Which biaxial strain in its plane gives GaSbTeSe2 (single layer) a film height of 6.57 Å, to within 0.01 Å? We find out by calculating with MACE-MPA-0 in MACE 0.3.16. The settings we can actually compute are -0.5, 0, +0.5 and +1 %, and that is the full list.

Running first at 0 %, we get 6.60 Å. We're above the target, but with a single run we can't tell which direction helps. So we run at -0.5 % and get 6.64 Å. A straight line through the last two runs hits the target at about +0.37 %. The nearest setting we can use is +0.5 %, and it gives 6.57 Å. We now hit 6.57 Å within the tolerance, which finishes the search after three runs.